Which of the crystals of space group Pmm2 that contain rhodium meets the maximum zone-centre phonon frequency without LO shift requirement

We look for a crystal with a maximum zone-centre phonon frequency without LO shift of 272.22 cm⁻¹, within 5.00 cm⁻¹, among 13 crystals of space group Pmm2 that contain rhodium. Candidates are calculated one at a time with MACE-MPA-0, using MACE.

The table below lists the bulk modulus of every candidate, taken from earlier calculations.

| candidate | bulk modulus (GPa) |
|---|---|
| Co5Rh | 206.6 |
| FeNi2Rh | 206.0 |
| Co2NiRh | 219.1 |
| Co3Rh | 209.5 |
| Rh5Re3 | 317.8 |
| Al6Co2NiCuRh2 | 180.0 |
| Ta3Co5Rh2Ru2 | 260.9 |
| Co11Rh | 201.9 |
| Al4Ni2RhIr | 194.8 |
| Co6NiRh | 205.6 |
| AlCuRh2 | 182.8 |
| AlNiCuRh | 162.7 |
| Ti2Al3Rh | 138.1 |

Earlier results for crystals of space group Pmm2 that contain rhodium show that those with a higher bulk modulus mostly have a lower maximum zone-centre phonon frequency without LO shift. This guides the choice of candidates.

The search begins with Ta3Co5Rh2Ru2. Its maximum zone-centre phonon frequency without LO shift is 225.61 cm⁻¹.

This is too low, so the next candidate has a lower bulk modulus: Co5Rh, whose bulk modulus is 206.6 GPa. It gives 269.45 cm⁻¹.

The result lies within the tolerance, which makes this the crystal the search set out to find.